At which biaxial strain in the (0001) plane does the density of Ge2PbTe3 (P-3m1) come to 6.812 g/cm³, within 0.008 g/cm³? We answer this with calculations using PBE in GPAW 26.7.0. The setup permits runs at -0.5, 0, +0.5 and +1 %. No intermediate or further settings enter the calculation.

We start at 0 % and obtain 6.868 g/cm³. The current value is too high. Since stretching a crystal usually lowers its density, the search moves to +1 %, which gives 6.789 g/cm³.

A straight line through the last two runs reaches the target at about +0.71 %. The nearest available setting is +0.5 %, and it gives 6.828 g/cm³. No setting meets the tolerance. The results for +0.5 % and +1 %, which are neighbours, bracket the target of 6.812 g/cm³. We report +0.5 %, with 6.828 g/cm³, as the closest, and linear interpolation places the target near +0.71 %.